For NaNiO2 (C2/m), we searched for the biaxial strain in the (001) plane that brings the strain normal to the plane to −0.581 %, allowing a deviation of 0.100 %, using PBEsol as implemented in VASP 6.6.1. Runs are available at -1.5, -0.75, +0.75 and +1.5 % and at no other settings.

The first run, at −1.5 %, gives 1.063 %. The value so far is too high. Since a crystal that is stretched in a plane usually gets thinner across it, the next run moved to +0.75 %, which gave −0.526 %. That result lies within the tolerance, and no further runs were needed. The search took two runs in total.